### Finding a wanted formation energy among crystals with the rutile structure

Among 15 crystals with the rutile structure, I wanted to find one with a formation energy of -1.2639 eV/atom, allowing 0.0800 eV/atom. Rather than calculating all of them, I computed the formation energy with r2SCAN in GPAW 26.7.0 for one candidate after another.

For each candidate I already have the volume per atom from previous calculations, which the following table lists.

| candidate | volume per atom (Å³) |
|---|---|
| SiSe2 | 21.8 |
| Ti2N | 12.3 |
| BaH2 | 25.2 |
| CaI2 | 43.0 |
| PbSe2 | 30.9 |
| SnO2 | 12.0 |
| CoGe2 | 16.5 |
| Zr2N | 16.1 |
| CaSi2 | 31.9 |
| CaC2 | 17.2 |
| CaGe2 | 32.8 |
| CaH2 | 15.6 |
| CrBr2 | 28.2 |
| SbO2 | 13.5 |
| TiO2 | 10.5 |

Among crystals with the rutile structure, a larger volume per atom has mostly gone together with a higher formation energy in earlier results, and I let this guide my choice. For TiO2, the first candidate, I obtain -3.2920 eV/atom. Too low. The next choice is therefore PbSe2, with a larger volume per atom of 30.9 Å³. Its result is 0.0164 eV/atom. A straight line through the last two results puts the target at a volume per atom of about 23.0 Å³. Of the remaining candidates, SiSe2 comes nearest, at 21.8 Å³, and it gives -0.1021 eV/atom. As the value is too high, I went on to SnO2, whose volume per atom of 12.0 Å³ is smaller. The calculation gives -1.8874 eV/atom. The straight line through the previous two points meets the target at a volume per atom near 15.4 Å³. I chose CaH2, at 15.6 Å³, as the nearest remaining candidate and found -0.5442 eV/atom. On a linear estimate, the target corresponds to a volume per atom of about 13.7 Å³. Among the candidates not yet tried, SbO2 is closest with 13.5 Å³. Its result is -1.2193 eV/atom. With this, I have found the crystal sought. The search took six runs.